Question: at which share of Se replaced by S does the work function of ZrSnSe4 (single layer) reach 6.071 eV, within 0.010 eV? I answer it with LDA calculations in Quantum ESPRESSO. I can only run the calculations at 0, 25, 50 and 75 %.

The first setting I try is 75 %. Result: 6.229 eV. The first run already sat at an end of the available settings and gave a value that is too high. Only one direction is left to try. I took 25 %, which gives 6.028 eV. Since the target falls between 25 % and 75 %, the next run is at 50 %, which gives 6.071 eV. Close enough to 6.071 eV. I stop the search after three runs.